This page records a search among 12 crystals of two elements for a density of 4.83 g/cm³ (tolerance 0.20 g/cm³). Each candidate was calculated individually with PET-MAD-S 1.6 as implemented in UPET 0.3.1. The table below lists the mean atomic mass of each candidate, which is already known.

```
candidate	structure	mean atomic mass (u)
TiMo	Pmm2	71.9
YNi	Pnma	73.8
CuPd	R-3m	85.0
Zr5Sb4	P6_3/mcm	104.8
Pd2Rh	C2/m	105.2
MoAs2	C2/m	81.9
Al3Cu2	P-3m1	41.6
ZrGe	rock salt	81.9
Si7Sn	Pmm2	39.4
GaP	WC type	50.3
MoP	P6_3/mmc	63.5
TiNi	WC type	53.3
```

In earlier results for crystals of two elements, crystals with a higher mean atomic mass have mostly shown a higher density. This observation is used to choose among the candidates.

The first candidate is MoP, whose density comes out as 7.31 g/cm³. The next candidate is Al3Cu2, selected for its lower mean atomic mass of 41.6 u, since the previous value was too high. Its result is 4.74 g/cm³. Since the value is within the tolerance, this crystal is identified as the one sought, and no further candidates need to be examined.